This entry records a search for the share of P replaced by N at which AlP (zinc blende) has a mean nearest-neighbour distance of 2.11 Å, to within 0.02 Å. All runs use PBEsol in VASP 6.6.1. It should be recorded that runs were possible at 0, 25, 50, 75 and 100 % and at no other settings.

At 100 %, the result was 1.90 Å. Because the first run was made at the extreme setting and its result was too low, the search can proceed in one direction only. The run at 75 % followed and gave 1.99 Å. The last two results, joined by a straight line, indicate roughly 42 %. At 50 %, the closest setting, the result was 2.06 Å. According to a linear estimate based on the last two runs, the target lies at about 32 %. The nearest possible setting is 25 %, and it gave 2.12 Å. This result falls within the accepted tolerance around the target of 2.11 Å. No further setting was tested.